We want to know at what pressure the volume per atom of Mg2Sn (antifluorite) comes to 24.9 Å³, give or take 0.2 Å³. To find out, we run WC in SIESTA 5.4.2. The settings we are able to run are 0, 2, 4, 6 and 8 GPa, and no others.

The first setting is 8 GPa, which gives 22.6 Å³. It helps to remember that pressure lowers the volume per atom. Our value is too low, so 4 GPa is the next setting on the right side, and it gives 24.0 Å³. A straight line through the last two runs reaches the target at about 1.4 GPa. The nearest setting available is 2 GPa, which gives 24.8 Å³. The result lies within the tolerance, which completes the search.